For CoMo15 (Pm-3m), the strain along [111] under uniaxial stress is varied until the calculated density equals 10.00 g/cm³ within 0.01 g/cm³. All runs use EAM in LAMMPS. Only the following settings can be evaluated: -0.75, 0, +0.75 and +1.5 %.

The starting point is 0 %. The result there is 10.05 g/cm³. The value so far is too high. Since stretching a crystal usually lowers its density, the next run uses +0.75 %, which gives 10.03 g/cm³. From a straight line through the previous two points, the target should be reached at roughly +1.87 %. The next run, at +1.5 %, gives 10.00 g/cm³. This is within the tolerance of the target, and the search ends.

The table below lists each run described above, in the order performed.

\begin{tabular}{lr}
\hline
strain (\%) & density (g/cm³) \\
\hline
0 & 10.05 \\
0.75 & 10.03 \\
1.5 & 10.00 \\
\hline
\end{tabular}